## Ti5C2N3 (C2/m): finding the thickness of a film with (100) faces that gives the wanted density of states near the Fermi level

The question is at what thickness of a film with (100) faces the density of states near the Fermi level of Ti5C2N3 (C2/m) reaches 0.456 states/eV per atom, to within 0.007 states/eV per atom. It is answered by calculations with PBE in GPAW 26.7.0. Runs can only be done at 4.4, 8.7, 13.1 and 17.5 Å. Nothing in between is available.

The first run, at 4.4 Å, gives 0.768 states/eV per atom. As the opening run used the end-most setting and the result was too high, the search can only go one way from here. 8.7 Å gave 0.514 states/eV per atom.

The last step went the right way but not far enough, so the next run is at 13.1 Å, further on. It gives 0.457 states/eV per atom. That is within the tolerance of the target, so the search stops here after three runs.